At which biaxial strain in the (0001) plane does the in-plane stress of Hg2AsF (P-6m2) come to -0.8 GPa, within 0.1 GPa? I tried to answer this with PBE calculations in Quantum ESPRESSO. Only the following settings could be computed: -1.5, -0.75, +0.75 and +1.5 %.

I began with -1.5 %, which gives -1.6 GPa. So far the value was too low. It is well established that more stretching needs more tensile stress, so the next setting to try was +0.75 %, and it gave 0.7 GPa. Drawing a straight line through the last two results, I expect the target near -0.72 %. I ran the closest available setting, -0.75 %, and got -0.8 GPa. Since this is within the tolerance, there was no need for another run.